# Searching among crystals that contain selenium for a target effective electron mass

Which of 8 crystals that contain selenium has an effective electron mass of 0.085 mₑ, within 0.006 mₑ? The effective electron mass is calculated for one candidate at a time, with PBEsol+D3(BJ) in Quantum ESPRESSO. Before the present calculations, all structures were relaxed with PBEsol. The table below lists the band gap of every candidate, taken from earlier calculations.

| candidate | structure | band gap (eV) |
|---|---|---|
| Mg4Te2SeS | Cm | 1.8 |
| BeCd3Se2S2 | Cmm2 | 1.2 |
| CdSe | zinc blende | 0.4 |
| ZnCd3Se2S2 | Cmm2 | 0.8 |
| Mg6TeSeS4 | P3m1 | 1.1 |
| MgCd3Se2S2 | Cmm2 | 1.2 |
| Mg3Te2Se | Imm2 | 2.1 |
| Mg8SeS7 | P3m1 | 2.7 |

In earlier results for crystals that contain selenium, the band gap and the effective electron mass mostly rise together: a larger band gap goes with a larger effective electron mass. This is used to select the next candidate.

The search opens with MgCd3Se2S2. Its effective electron mass is 0.124 mₑ. Since the value lies above the target, Mg6TeSeS4 follows, with its smaller band gap of 1.1 eV. It yields 0.230 mₑ. Against expectation, the result for Mg6TeSeS4 is further from the target than before. Other factors besides the band gap must play a role. We continue. Since the value lies above the target, CdSe follows, with its smaller band gap of 0.4 eV. It yields 0.045 mₑ. According to a straight line through the last two points, the target lies at a band gap of about 0.6 eV. The remaining candidate closest to this is ZnCd3Se2S2 (0.8 eV), giving 0.087 mₑ. With this value the target of 0.085 mₑ is met within the tolerance, and this crystal is taken as the one sought.